Here is how I searched 9 crystals of space group Pm-3m that contain oxygen for a shear modulus of 115 GPa, to within 4 GPa. Each candidate was calculated separately with r2SCAN in VASP.

From earlier calculations, the formation energy of each candidate is already known:

```
candidate  formation energy (eV/atom)
Mg3ZnO4                         −2.67
Mg3CdO4                         −2.44
Ca3PbO                          −1.78
Sc3AlO                          −1.59
Sc3InO                          −1.64
MgCd3O4                         −1.60
Ba3GeO                          −1.50
Ba3SnO                          −1.64
Mg3CuO4                         −2.45
```

Earlier results for crystals of space group Pm-3m that contain oxygen show that those with a higher formation energy mostly have a lower shear modulus, so I used that to guide my choice.

The first crystal I calculated was Ba3SnO, which gave 28 GPa.

As the last result was too low, the search moved to a lower formation energy and took Mg3ZnO4 (−2.67 eV/atom), giving 121 GPa.

Too high. Next I took Mg3CuO4, whose formation energy is higher (−2.45 eV/atom), and got 116 GPa.

That makes this the crystal I was after, matching 115 GPa closely enough.